Using SCAN in GPAW, we searched among 10 crystals of two elements for one whose band gap is 5.848 eV, allowing a deviation of 0.200 eV, and calculated the candidates one by one. Structural relaxation had already been carried out with PBE before these values were calculated.

Below, each candidate appears with its mean atomic mass, which was available from the outset.

```json
[
  {"candidate": "FeGe (P2_13)", "mean atomic mass (u)": 64.2},
  {"candidate": "SiO2 (rutile)", "mean atomic mass (u)": 20.0},
  {"candidate": "SnO2 (rutile)", "mean atomic mass (u)": 50.2},
  {"candidate": "Al3Ag (P4/mmm)", "mean atomic mass (u)": 47.2},
  {"candidate": "MgO (P6_3/mmc)", "mean atomic mass (u)": 20.2},
  {"candidate": "TiSi2 (Cmcm)", "mean atomic mass (u)": 34.7},
  {"candidate": "TiCu (R-3m)", "mean atomic mass (u)": 55.7},
  {"candidate": "SnF2 (P4_12_12)", "mean atomic mass (u)": 52.2},
  {"candidate": "YGe (Cmcm)", "mean atomic mass (u)": 80.8},
  {"candidate": "GeO2 (rutile)", "mean atomic mass (u)": 34.9}
]
```

The selection was guided by the trend seen earlier for crystals of two elements, in which a higher mean atomic mass mostly comes with a smaller band gap.

1. The first candidate was SnF2, whose band gap came out as 3.547 eV.
2. The result was too low. We therefore chose a candidate with a lower mean atomic mass, TiSi2 with 34.7 u, and obtained 0.000 eV.
3. Contrary to the trend we had relied on, TiSi2 moved the result away from the target, which tells us that more than the mean atomic mass is at work. We went on with the search. With the value below the target, we moved to SiO2, whose mean atomic mass of 20.0 u is lower, and found 5.959 eV.

With this result the sought crystal had been found, and no further candidates were examined.